The pressure at which Ge2Pb3Se5 (R-3m) reaches a target mean nearest-neighbour distance

We look for the pressure at which the mean nearest-neighbour distance of Ge2Pb3Se5 (R-3m) reaches 2.941 Å within 0.002 Å, and answer this with PET-OMat-S calculations in UPET 0.3.1. The available settings are 0, 0.5, 1, 1.5 and 2 GPa, and no others.

A first calculation at 0 GPa gives 2.960 Å. So far the result is too high, and pressure usually brings the atoms closer together. The search therefore continues with 1 GPa and obtains 2.940 Å. The result meets the target within the tolerance, and the search stops after two runs. Between the runs, the value of exactly 2.941 Å corresponds to about 0.950 GPa.